For Be (hcp), the pressure is adjusted until the c-axis thermal expansion coefficient at 300 K comes to 7.21 ×10⁻⁶/K, within 0.06 ×10⁻⁶/K. The c-axis thermal expansion coefficient at 300 K is calculated with PBEsol in Quantum ESPRESSO 7.5. Runs are available only at 0, 1.5, 3, 4.5 and 6 GPa.

At 0 GPa, the first run gives 7.95 ×10⁻⁶/K. The starting setting was the most extreme one available. Its value exceeded the target. Settings on the far side do not exist, so the search moved the other way. With 3 GPa, the value is 7.20 ×10⁻⁶/K. No further runs are needed. The tolerance is met.